A search among crystals with the half-Heusler structure that contain germanium for a crystal with a given elastic constant C44

Which of 8 crystals with the half-Heusler structure that contain germanium has an elastic constant C44 of 83.8 GPa, within 2.0 GPa? We calculate the elastic constant C44 one candidate at a time with PET-OMat-S in UPET.

For each candidate, the formation energy has already been calculated, and these values are collected in the following table.

```
candidate,formation energy (eV/atom)
CoSiGe,-0.255
TiPdGe,-0.619
CaMgGe,-0.486
TiNiGe,-0.671
ZrNiGe,-0.770
NiSiGe,-0.227
TaIrGe,-0.580
HfNiGe,-0.738
```

Among crystals with the half-Heusler structure that contain germanium, a higher formation energy has mostly gone with a lower elastic constant C44 in earlier results, which helped direct the search.

The search starts with CaMgGe, for which the elastic constant C44 is 19.4 GPa. Since the result lies below the target, we turn to a crystal with a lower formation energy, namely HfNiGe (-0.738 eV/atom), which yields 85.4 GPa. That places it within the tolerance, and the search concludes after two runs.